Share of Te replaced by Se as a means of setting the lattice parameter a of HgTe (zinc blende)

We seek the share of Te replaced by Se at which the lattice parameter a of HgTe (zinc blende) equals 6.4783 Å to within 0.0200 Å. The calculations use RPBE as implemented in SIESTA. Runs are limited to 0, 25, 50, 75 and 100 %, and no intermediate settings are available.

A first calculation is made at 25 % and gives 6.5610 Å. As the result is too high and the direction of change is not yet known, a second calculation follows at 75 %. It yields 6.3724 Å. From the last two runs, a linear estimate puts the target at roughly 47 %. The run at 50 %, the nearest available setting, gives 6.4680 Å. The deviation from the target is now within the tolerance. In all, three runs were made.